Searching crystals that contain magnesium for a target volume per atom

The question is which of 9 crystals that contain magnesium has a volume per atom of 17.41 Å³. A tolerance of 0.70 Å³ is allowed. Each candidate is calculated one at a time with PBEsol in VASP. We already know the mean atomic mass of every candidate. The table lists these values.

```
candidate           mean atomic mass (u)
SrCaMg4Sb4 (C2/m)                  71.20
NaMg4As2P (P4/mmm)                 37.63
Mg6Sb3As (Cm)                      58.60
Mg2Sc2AlGaO8 (Pm)                  25.94
MgZn8CdSe10 (P3m1)                 72.47
Mg3CdO4 (P-4m2)                    31.17
Mg5Te3Se2 (Cm)                     66.23
MgCd3Cu8 (P-4m2)                   72.49
MgCd3Te4 (Cc)                     108.99
```

We limit the rule to crystals that contain magnesium. For these, earlier results show that a higher mean atomic mass mostly means a larger volume per atom. The next candidate is chosen accordingly.

Mg5Te3Se2 is calculated first. Its volume per atom is 30.27 Å³.

Too high. The next candidate needs a lower mean atomic mass. We take Mg2Sc2AlGaO8, at 25.94 u. The result is 11.00 Å³.

A straight line through the last two results puts the target at a mean atomic mass of about 39.34 u. Among those left, NaMg4As2P comes nearest, at 37.63 u. It gives 23.11 Å³.

The last two results define a straight line. It reaches the target at a mean atomic mass of roughly 32.13 u. The nearest candidate left is Mg3CdO4, at 31.17 u, which gives 12.91 Å³.

Conclusion: the search finds no crystal. The target is 17.41 Å³. By the results and the search rule, this requires a mean atomic mass between 31.17 u and 37.63 u. No untried candidate has a mean atomic mass in that range. Mg3CdO4 came closest, with 12.91 Å³.